For Al7Co2Ni5 (P2/m), the biaxial strain in the (010) plane is sought at which the volume per atom amounts to 11.910 Å³, with a tolerance of 0.020 Å³. Calculations with MEAM in LAMMPS 22 Jul 2025 serve to find it. The settings open to calculation are restricted to -1.2, 0, +1.2 and +2.4 %.

A value of 12.170 Å³ results from the first run, at +2.4 %.

The value obtained so far is too high. Since stretching a crystal usually gives it more volume, the next run is made at +1.2 %, which gives 12.057 Å³.

A linear estimate from the last two runs places the target at about -0.4 %. The run is therefore made at 0 %, the nearest available setting, and yields 11.918 Å³.

The tolerance is thereby met, and no further runs are needed.